There are 13 crystals that contain calcium to choose from. We look for one with a formation energy of −3.273 eV/atom, within 0.100 eV/atom, calculating one candidate at a time with MACE-MPA-0 in MACE 0.3.16. Earlier calculations give the volume per atom of every candidate. These values are collected in the following table.

```
candidate           volume per atom (Å³)
CaGe2PbO6 (P4/mmm)                11.424
Ca3HfSnO7 (I4mm)                  13.993
CaIrSO2 (P4/mmm)                  15.256
Ca2LiOsO6 (Fm-3m)                 11.637
Ca4CdO5 (Immm)                    13.977
CaZnPt3O8 (R3m)                   12.857
Ca3AlN3 (P4/mmm)                  16.517
BaCaTi2O6 (R3m)                   12.730
Ca2MgO3 (P-3m1)                   12.574
CaPdS2O (Cmcm)                    17.732
Ca2MgGe2Pb (I-4)                  28.394
CaSnSe2 (R-3m)                    27.884
CaHfAl2O6 (R32)                   10.075
```

In earlier results for crystals that contain calcium, the volume per atom and the formation energy mostly rise together, so a larger volume per atom points to a higher formation energy. This rule informs the choice. Starting with Ca2MgGe2Pb, we obtain −0.287 eV/atom. The result exceeds the target. We therefore turn to CaGe2PbO6, whose volume per atom of 11.424 Å³ is smaller. Its value is −1.883 eV/atom. The next candidate, CaHfAl2O6, has a smaller volume per atom of 10.075 Å³, since the last result was too high. It gives −3.209 eV/atom. This value is close enough to the target of −3.273 eV/atom. The search among the crystals ends here.